**Crystals of space group P3m1 that contain fluorine: search by lattice parameter c**

We search 8 crystals of space group P3m1 that contain fluorine for a lattice parameter c of 5.11 Å within 0.01 Å, running PBEsol in GPAW for one candidate after another. The mean atomic mass of each candidate is already known:

```
candidate	mean atomic mass (u)
Hg2AsF	123.8
CsTlSnF6	63.3
CsTiTlF6	55.5
RbKGeF6	34.6
CsNaSnF6	43.2
CsRbSnF6	50.1
CsKSnF6	45.0
CsHfTlF6	70.0
```

The choice of candidate follows a trend seen in earlier results for crystals of space group P3m1 that contain fluorine: a higher mean atomic mass mostly comes with a larger lattice parameter c.

The search begins with CsNaSnF6, whose lattice parameter c is 4.82 Å. That is too low, so a crystal with a higher mean atomic mass comes next: CsTlSnF6, with a mean atomic mass of 63.3 u. It gives 5.18 Å. The last two results, on a straight line, reach the target at a mean atomic mass of about 59.4 u. We take CsTiTlF6 (55.5 u), the nearest remaining, and get 5.11 Å. The search therefore ends here, with this crystal as the one sought.